# Tuning the density of Nb (bcc) by share of Nb replaced by Ag

At which share of Nb replaced by Ag does the density of Nb (bcc) equal 9.4 g/cm³, within 0.1 g/cm³? The question is answered by LDA calculations in SIESTA. Runs are restricted to the settings 0, 25, 50 and 75 %.

The first run, at 0 %, gives 9.0 g/cm³. The value from the first run was too low, and that run already used an extreme setting. So the search can only go one way. 50 % comes next and gives 9.8 g/cm³. Drawing a straight line through the two latest results gives about 25 % for the target. The run is made at 25 %, the nearest available setting, and yields 9.4 g/cm³. This result lies within the tolerance, and the search ended.